The question was at which biaxial strain in the (010) plane the volume per atom of NiCu2Ag3Sn2 (Amm2) reaches 15.80 Å³, within 0.01 Å³. We answered it with PBEsol calculations in VASP 6.6.1. Runs were only possible at -2.25, -1.5, -0.75 and 0 %.

The search began at 0 %. The result was 15.87 Å³. Because stretching a crystal usually gives it more volume and the last result was too high, the next setting followed directly: -0.75 %. Its run gave 15.80 Å³. This was within the tolerance, so the search ended after two runs.